So here's the problem: for ZnCd3Te3Se (R3m), what pressure gives a volume per atom of 29.781 Å³, to within 0.040 Å³? We'll work it out with LDA calculations in SIESTA 5.4.2. We can only run the calculation at a fixed set of settings, namely 0, 0.5, 1 and 1.5 GPa.

Our first setting is 0.5 GPa, and it gives 30.041 Å³.

The value so far is too high. We know that pressure lowers the volume per atom, so the next setting should lie on the side that corrects this. That points to 1 GPa, which gives 29.769 Å³. So the result falls within the tolerance, and the search is finished after two runs.